The question addressed is which of 13 crystals that contain indium reaches a density of states near the Fermi level of 0.116 states/eV per atom, within 0.020 states/eV per atom. The density of states near the Fermi level is obtained candidate by candidate from SCAN calculations in VASP.

The candidates and their mean nearest-neighbour distance, as known from earlier calculations, are given in the table below.

```
candidate,structure,mean nearest-neighbour distance (Å)
GaInS2,P4/mmm,2.70
Ti4AlInC2,P-6m2,2.32
ZrInNi2,P6_3/mmc,2.58
MgIn3Pt2,R3m,2.71
InBSbN,R3m,1.89
InPt3,Cu3Au type,2.81
InAuSb2,P-4m2,2.68
InBi,NiAs type,3.13
LiIn2Pt,Heusler,2.80
InH2F,P4/mmm,1.94
AlInSbN,R3m,2.15
InAgPCl,P-6m2,2.65
Al2In,CdI2 type,2.90
```

Earlier results for crystals that contain indium show that those with a larger mean nearest-neighbour distance mostly have a higher density of states near the Fermi level. This guides the choice of candidates.

The first candidate is InPt3, with a calculated density of states near the Fermi level of 0.660 states/eV per atom.

Since the result is too high, the search moves to a smaller mean nearest-neighbour distance. The candidate InBSbN, whose mean nearest-neighbour distance is 1.89 Å, gives 0.115 states/eV per atom.

It is thus the crystal that was sought, and the search ends here.